Which of 13 crystals of space group R-3m that contain oxygen has a transverse speed of sound of 3.1 km/s, within 0.1 km/s? We calculate the transverse speed of sound one candidate at a time with SevenNet-0 in SevenNet 0.13.0.

Each candidate's mean atomic mass, already known, appears in the table below.

| candidate | mean atomic mass (u) |
|---|---|
| NaBiO2 | 65.99 |
| CuPtO2 | 72.66 |
| Zr2NO | 53.11 |
| Al2Tl2SO3 | 67.85 |
| KSbO2 | 48.21 |
| Sn4Bi3SbO14 | 65.80 |
| K2Al2SO3 | 26.53 |
| CuScO2 | 35.12 |
| Zr3NbO8 | 41.21 |
| Ti2MnNi3O8 | 32.48 |
| NiCu5O8 | 36.03 |
| KAsO2 | 36.50 |
| Zr2CO | 52.61 |

For crystals of space group R-3m that contain oxygen, earlier results indicate that the transverse speed of sound is mostly lower where the mean atomic mass is higher, and the search made use of this.

We begin with KSbO2, which gives 2.5 km/s. The value falls short of the target, so the next candidate has a lower mean atomic mass. This is Ti2MnNi3O8, with 32.48 u, and it gives 3.3 km/s. Following a linear estimate of about 36.41 u for the mean atomic mass, we choose KAsO2, the closest remaining candidate at 36.50 u, and obtain 3.2 km/s. After three runs, KAsO2 gives 3.2 km/s, which meets the target of 3.1 km/s.